## Formation energy across crystals of space group Cm

There are 12 crystals of space group Cm to choose from. We want one whose formation energy is -0.583 eV/atom, to within 0.100 eV/atom. The formation energy is calculated for each candidate in turn, with SIESTA at the LDA level.

Earlier calculations give the volume per atom of each candidate. The table below lists them.

```
candidate    volume per atom (Å³)
Si2SnC2                     14.02
TaNbO3                      11.03
TiSnSe3S                    22.48
Ga4In2As3P3                 22.84
Ge3SnS4                     20.17
Ge4SnTe4Se                  26.12
Al3Se2S                     23.14
AlGa5Sb4As2                 26.17
CaCu2SnSe3S                 24.04
HfSi3Ge2N8                   9.62
Ti4Pb2ClO9F                 13.09
ScAl2GaN4                   11.37
```

Earlier results for crystals of space group Cm show a trend. Those with a larger volume per atom mostly have a higher formation energy. We use this to guide the choice.

1. For AlGa5Sb4As2, the first candidate, we get -0.188 eV/atom.
2. Above target. The next choice is CaCu2SnSe3S, with a smaller volume per atom of 24.04 Å³. Its result is -0.643 eV/atom.

With -0.643 eV/atom, CaCu2SnSe3S is close enough to -0.583 eV/atom. We stop here after two runs.